The task is to find, among 12 films with (11-20) faces, one with an ionisation energy of 4.98 eV (within 0.05 eV). Candidates are calculated one by one using PBEsol in Quantum ESPRESSO 7.5.

Here is the band gap of each candidate, from earlier calculations.

| candidate | crystal structure | film | band gap (eV) |
|---|---|---|---|
| GaInP2(11-20) | P3m1 | 8.0 Å | 1.6 |
| Al2Ga3Sb2As3(11-20) | R3m | 8.3 Å | 0.8 |
| GaInSbAs(11-20) | P3m1 | 8.6 Å | 1.0 |
| Mg2Cd2HgS5(11-20) | R3m | 8.2 Å | 1.8 |
| Si7C(11-20) | P3m1 | 9.1 Å | 0.4 |
| GaBN2(11-20) | P3m1 | 4.3 Å | 1.5 |
| Ga2CuAgO4(11-20) | P-6m2 | 7.5 Å | 0.4 |
| Zn3SeS2(11-20) | P3m1 | 3.9 Å | 2.7 |
| AlGaPN(11-20) | P3m1 | 8.6 Å | 1.1 |
| MgSiN2(11-20) | R-3m | 8.5 Å | 2.4 |
| ZnCd4Te5(11-20) | R3m | 4.5 Å | 2.0 |
| AlIn4P5(11-20) | R3m | 8.2 Å | 1.3 |

For films with (11-20) faces, the band gap and the ionisation energy have mostly risen together in earlier results. So we pick candidates with that in mind.

The first candidate is Zn3SeS2(11-20). Its ionisation energy comes out at 5.98 eV. Since the result is too high, we turn to AlGaPN(11-20), which has a smaller band gap (1.1 eV). It gives 4.99 eV. This crystal meets the target, and we stop.